Screening films with (101) faces for a specified electron affinity

The question considered is which of 9 films with (101) faces reaches an electron affinity of 2.8 eV, with a tolerance of 0.1 eV. The electron affinity is computed candidate by candidate, with r2SCAN in VASP 6.6.1. The band gap of each candidate is known from earlier calculations and is listed below.

```
candidate	crystal structure	film	band gap (eV)
InTlTe2(101)	I4/mcm	10.9 Å	1.1
Bi2SeO2(101)	I4/mmm	11.1 Å	1.8
BaRu2As2(101)	I4/mmm	3.9 Å	0.2
Na4SeS(101)	P4/mmm	3.8 Å	2.7
Hf2N2O(101)	I4/mmm	7.4 Å	3.0
PtS(101)	P4_2/mmc	12.1 Å	0.7
SiGe2(101)	I4_1/amd	3.9 Å, H-capped	2.3
NaReO4(101)	I4_1/a	9.8 Å	4.1
TlSe(101)	I4/mcm	8.1 Å	1.2
```

For films with (101) faces, earlier results indicate that band gap and electron affinity mostly move in opposite directions. Candidates with a larger band gap are therefore expected to have a smaller electron affinity.

1. Calculated first, Bi2SeO2(101) has an electron affinity of 3.0 eV.
2. The value is above the target. Next comes a crystal with a larger band gap: SiGe2(101), at 2.3 eV. Its result is 2.8 eV.

The search therefore ends with this crystal, having required two runs in total.